# Biaxial strain in the (0001) plane as a control on the Poisson's ratio of SrHgO2 (R-3m)

We ask at which biaxial strain in the (0001) plane the Poisson's ratio of SrHgO2 (R-3m) reaches 0.398, within 0.001, and answer this with PBEsol calculations in Quantum ESPRESSO. Calculations are available only at the following settings: -1.5, -0.75, 0, +0.75 and +1.5 %.

At 0 %, the initial run returns 0.387. That falls short of the target. To learn which way the value moves, a second run is made at +0.75 %, yielding 0.380. The last two runs, joined by a straight line, point to roughly -1.18 %. At -1.5 %, the closest setting available, the value is 0.402. A linear estimate from the last two results places the target near -1.09 %. We therefore run at -0.75 %, the closest available setting, and obtain 0.395. The settings -1.5 % and -0.75 % are neighbours in the available range, and the target of 0.398 lies between their results, yet neither result falls within the tolerance. The closest is -0.75 %, with 0.395. A straight line between the two results would reach the target at about -1.07 %.